For EuZn2P2 (P-3m1), we look for the share of P replaced by As that gives a volume per atom of 18.79 Å³ within 0.10 Å³. Each run is a calculation with PBEsol in the unnamed code. Runs are available at 0, 16.7, 66.7, 83.3 and 100 % and at no other settings.

Starting at 100 %, the value comes out as 20.78 Å³. An initial value above the target, obtained at the limit of the range, left settings on only one side to try. Next was 83.3 %: 20.44 Å³. The last two runs suggest, by a linear estimate, a setting of about 2 %. The closest one available is 0 %, and it yields 18.81 Å³. Since this is within the tolerance, the search is complete.